# The band gap of crystals that contain tin and how to select by it

Consider 10 crystals that contain tin. Using optB88-vdW in VASP 6.6.1, we calculate the band gap candidate by candidate until one reaches 3.224 eV within 0.100 eV. We start from structures that had already been relaxed with PBEsol. The mean atomic mass is already known for every candidate and is listed in the table below.

```json
[
  {"candidate": "CaSnO3", "structure": "R-3", "mean atomic mass (u)": 41},
  {"candidate": "SiGeSn2", "structure": "R3m", "mean atomic mass (u)": 85},
  {"candidate": "In4SnPb3", "structure": "I-42m", "mean atomic mass (u)": 150},
  {"candidate": "Cs2SnI3Cl3", "structure": "R3m", "mean atomic mass (u)": 97},
  {"candidate": "SiGe2Sn", "structure": "Cm", "mean atomic mass (u)": 73},
  {"candidate": "MoSn2", "structure": "P6_222", "mean atomic mass (u)": 111},
  {"candidate": "Ce2SnO6", "structure": "P-3m1", "mean atomic mass (u)": 55},
  {"candidate": "Sn4TeSe2S", "structure": "Pmm2", "mean atomic mass (u)": 99},
  {"candidate": "SnO2", "structure": "Pbcn", "mean atomic mass (u)": 50},
  {"candidate": "Zr2HfSnO8", "structure": "P-1", "mean atomic mass (u)": 51}
]
```

Earlier results for crystals that contain tin show that mean atomic mass and band gap mostly move in opposite directions, so that a higher mean atomic mass tends to go with a smaller value of band gap. We use this to guide the choice among the candidates.

The first candidate is In4SnPb3, and its band gap comes out as 0.000 eV. This is too low, so we turn to a crystal with a lower mean atomic mass: Ce2SnO6, whose mean atomic mass is 55 u. It gives 1.486 eV. That falls short, so we pick a candidate with a lower mean atomic mass, namely CaSnO3 (41 u), which yields 3.158 eV. The result meets the condition, so this is the crystal sought, found after three runs.